At which biaxial strain in the (110) plane does the density of Ge (diamond) come to 5.030 g/cm³, within 0.010 g/cm³? I tried to answer this with GFN1-xTB calculations in tblite. I could only run the calculations at -1.5, 0, +1.5 and +3 %, so the answer has to come from those settings.

At 0 %, the result is 4.943 g/cm³. So far the value was too low. It is well established that stretching a crystal usually lowers its density, so the next setting to try was −1.5 %, and it gave 5.029 g/cm³. That is close enough to the target of 5.030 g/cm³, so the search ends after two runs.